At which biaxial strain in the (0001) plane does the density of AlCuO2 (R-3m) come to 5.483 g/cm³, within 0.020 g/cm³? We determine this with rigid-ion Morse in LAMMPS 22 Jul 2025. Only the settings -3, -2, -1 and 0 % are open to calculation.

We start at 0 % and obtain 5.169 g/cm³.

The value so far is too low. Since stretching a crystal usually lowers its density, the next run moves to -1 %, which gives 5.268 g/cm³.

A straight line through the last two runs reaches the target at about -3.2 %. The nearest available setting is -3 %, and it gives 5.472 g/cm³.

This lies within the tolerance of the target, so the search ends.

All runs discussed above appear below, listed in the order in which they ran.

```
strain (%)  density (g/cm³)
0                     5.169
-1                    5.268
-3                    5.472
```